**Identifying a crystal with a specified volume per atom among crystals that contain calcium**

Among 9 crystals that contain calcium, one with a volume per atom of 21.71 Å³ within 0.40 Å³ is sought. Each candidate is calculated separately using LDA in SIESTA 5.4.2. The table lists the mean atomic mass of the candidates, which is already available.

```
candidate	mean atomic mass (u)
CaZn3O4 (Amm2)	38
BaCaZr2O6 (P4/mmm)	46
CaGe2 (CdI2 type)	62
Ba3CaRu2Se9 (P-3m1)	91
Ca2In2O5 (I4/mmm)	43
Ca3SeC (Pm-3m)	42
CaZn2P2 (P-3m1)	47
Ca2In2O5 (Pmm2)	43
Ca2TiRuO6 (Pmm2)	33
```

Earlier results for crystals that contain calcium show that those with a higher mean atomic mass mostly have a larger volume per atom. This was used to guide the choice.

1. The search begins with CaZn2P2, which gives 17.97 Å³.
2. The result is too low, so a crystal with a higher mean atomic mass is chosen next: CaGe2, with 62 u. It gives 21.92 Å³.

Since the result agrees with 21.71 Å³, this crystal is the one that was looked for.